We look for the strain along [001] under uniaxial stress at which GaInN2 (P-4m2) has a volume per atom of 13.76 Å³, within 0.01 Å³. The runs use SevenNet-0 in SevenNet 0.13.0. Runs can be carried out at -2.4, -1.2, 0, +1.2 and +2.4 % and at no other setting.

The search begins at 0 %, where the value is 13.84 Å³.

The current result is too high. It is known that stretching a crystal usually gives it more volume. The search therefore moves to -2.4 %, which yields 13.76 Å³. The result lies within the tolerance, and the search stops here, after two runs.